# Search among crystals that contain molybdenum for a target maximum zone-centre phonon frequency without LO shift

We look for a crystal among 8 crystals that contain molybdenum with a maximum zone-centre phonon frequency without LO shift of 342.5 cm⁻¹, to within 10.0 cm⁻¹. Each run covers one candidate, with SevenNet-0 in SevenNet 0.13.0. For each candidate, the bulk modulus from earlier calculations is listed below.

| candidate | structure | bulk modulus (GPa) |
|---|---|---|
| Ti3Co2Mo | Fmm2 | 162.5 |
| WMoSiN | Pmm2 | 263.3 |
| AlCo2Mo | P4/mmm | 139.2 |
| W3Mo2C5 | Cm | 375.2 |
| TaRh6Mo | P-6m2 | 247.3 |
| Co6WMo | P-6m2 | 269.2 |
| W2MoSi6 | C222 | 207.2 |
| Ta5MoC6 | C2/m | 317.5 |

Earlier results for crystals that contain molybdenum show that those with a higher bulk modulus mostly have a higher maximum zone-centre phonon frequency without LO shift. This guides the choice.

Run 1, TaRh6Mo: 191.9 cm⁻¹. Below target. The next candidate, Ta5MoC6, has a higher bulk modulus of 317.5 GPa and gives 600.3 cm⁻¹. A linear estimate from the last two results places the target near a bulk modulus of 273.2 GPa. The closest remaining candidate is Co6WMo, at 269.2 GPa, which gives 280.9 cm⁻¹. With all three runs done, the search has not reached its target of 342.5 cm⁻¹. The bulk modulus sought should fall between 269.2 GPa and 317.5 GPa, as the results and the search rule indicate, but the untried candidates all lie outside that range. The closest value, 280.9 cm⁻¹, belongs to Co6WMo.